My goal was a minimum direct gap of 3.69 eV for BaHf2PbO6 (P4/mmm), within 0.01 eV, by adjusting the biaxial strain in the (001) plane. I did the calculations in Quantum ESPRESSO 7.5 at the LDA level. The settings available to me are -3, -2, -1 and 0 %, and nothing in between.

My first run, at -3 %, gave 3.52 eV.
The value from my first run was too low, and that run had used the last setting available in that direction. That left one side only, so I tried -1 % and got 3.65 eV.
Following a straight line through the last two results, I expected the target near -0.4 %. So I tried 0 %, the nearest setting, and got 3.69 eV.
Close enough to the target, so I stopped here.

Here is the full list of runs, in the order I ran them.

```json
[
  {"strain (%)": -3, "minimum direct gap (eV)": 3.52},
  {"strain (%)": -1, "minimum direct gap (eV)": 3.65},
  {"strain (%)": 0, "minimum direct gap (eV)": 3.69}
]
```